Target mean nearest-neighbour distance of NbWO4 (I-4m2) and the biaxial strain in the (001) plane that yields it

This section determines the biaxial strain in the (001) plane that gives NbWO4 (I-4m2) a mean nearest-neighbour distance of 2.018 Å, within 0.003 Å, from r2SCAN calculations in VASP. The available settings are limited to 0, +0.8, +1.6 and +2.4 %.

We start at +1.6 % and obtain 2.025 Å. The current value is too high. Since stretching a crystal usually moves its atoms apart, the next run uses 0 % and gives 1.993 Å. Between 0 % and +1.6 %, where the target lies, we try +0.8 % and obtain 2.009 Å. None of the available settings gives a result within the tolerance. The results for the neighbours +0.8 % and +1.6 % enclose the target of 2.018 Å, and +1.6 % lies nearest with 2.025 Å. Interpolating linearly between them gives roughly +1.25 % for the target.